This memo tracks a search over 9 crystals that contain phosphorus. Target transverse speed of sound: 1.8 km/s, within 0.1 km/s. Runs use PET-OMAD-S in UPET, one crystal at a time.

For every candidate, the mean atomic mass is known in advance. It is given below.

```
candidate             mean atomic mass (u)
Ca2PCl (R-3m)                           37
GaSbP6 (R3m)                            47
In4As2PN (Pm)                           82
Sn2AsP (P4/mmm)                         86
Al2GaP2N (Imm2)                         33
Al3GaSb2AsP (Pm)                        63
ZnPbAsP (I2_12_12_1)                    95
Ba2PI (R-3m)                           108
In6AsP5 (Cm)                            77
```

In earlier results for crystals that contain phosphorus, mean atomic mass and transverse speed of sound mostly move in opposite directions. A higher mean atomic mass points to a lower transverse speed of sound. The next candidate is picked on that basis.

The first run is on Ca2PCl. It gives 3.0 km/s. Too high, so we look for a higher mean atomic mass. In4As2PN has 82 u. It gives 2.2 km/s. A straight line through the last two results puts the target at a mean atomic mass of about 105 u. Of those left, Ba2PI comes nearest (108 u). It gives 1.7 km/s. The target was 1.8 km/s. This crystal meets it, so the search stops.